Calculations with revTPSS in VASP, one candidate at a time, should find which of 11 films that contain aluminium has an electron affinity of 2.8 eV within 0.1 eV. The crystal structures come from an earlier relaxation with r2SCAN. We know the band gap of each candidate from earlier calculations, and the table shows these values.

```
candidate	crystal structure	film	band gap (eV)
Al7Sb2As5(110)	–	14 Å, Sb at the surface	0.4
Al4GaSb5(100)	Imm2	8.7 Å	0.8
AlInSbP(11-20)	R3m	10.7 Å	0.8
AlSiP3(001)	Pnma	9.1 Å	0.4
Al5SbAs3P(11-20)	R3m	8.1 Å	1.0
Al2InSb2As(010)	Cm	8.7 Å	0.9
AlGa4Sb2As3(11-20)	R3m	8.3 Å	0.9
AlAs(110)	–	14 Å, As at the surface	0.9
Al3In2P5(11-20)	R3m	6.0 Å	0.7
AlN(10-10)	wurtzite	10.8 Å	2.8
Al7As5P2(110)	–	14 Å, P at the surface	0.9
```

Earlier results for films that contain aluminium guide the search. In these crystals, the electron affinity is mostly smaller when the band gap is larger. We begin with Al3In2P5(11-20) and obtain 4.9 eV. This is too high, so the next candidate has a larger band gap: AlN(10-10), with 2.8 eV. It gives 2.8 eV. This value meets the target of 2.8 eV, so the search has found its crystal.